Search across 16 crystals that contain platinum. Target Fermi velocity: 8.594 ×10⁵ m/s ± 0.300 ×10⁵ m/s. Each candidate is run with PBEsol in Quantum ESPRESSO.

For each candidate, mean nearest-neighbour distance is already known from earlier calculations:

| candidate | structure | mean nearest-neighbour distance (Å) |
|---|---|---|
| CoPt3 | Cu3Au type | 2.706 |
| PtIr | R-3m | 2.726 |
| FeCo2Pt | P-6m2 | 2.484 |
| PtW | Pmma | 2.732 |
| CoNiPt2 | Cmmm | 2.604 |
| AgPt | NiAs type | 2.770 |
| NiCuPt | half-Heusler | 2.401 |
| CuPt2Pb | Heusler | 2.761 |
| NiPt | P-3m1 | 2.509 |
| Fe2Pt | P-3m1 | 2.586 |
| FeCo2Pt | P4/mmm | 2.564 |
| MgPtSb | half-Heusler | 2.716 |
| Li2InPt | F-43m | 2.721 |
| ZnCd2Pt | P4/mmm | 2.818 |
| PtBi2 | I4/mmm | 2.959 |
| PdPt3 | Fm-3m | 2.691 |

The choice follows a trend seen before in crystals that contain platinum. A larger mean nearest-neighbour distance there mostly means a higher Fermi velocity.

Starting with FeCo2Pt (P4/mmm), the Fermi velocity comes out as 3.332 ×10⁵ m/s.

The result is below target, so ZnCd2Pt, with a larger mean nearest-neighbour distance of 2.818 Å, is next. It gives 9.690 ×10⁵ m/s.

Line through the last two results: mean nearest-neighbour distance ≈ 2.774 Å. Nearest candidate left is AgPt at 2.770 Å. It gives 8.510 ×10⁵ m/s.

Target met. This crystal ends the search after three runs.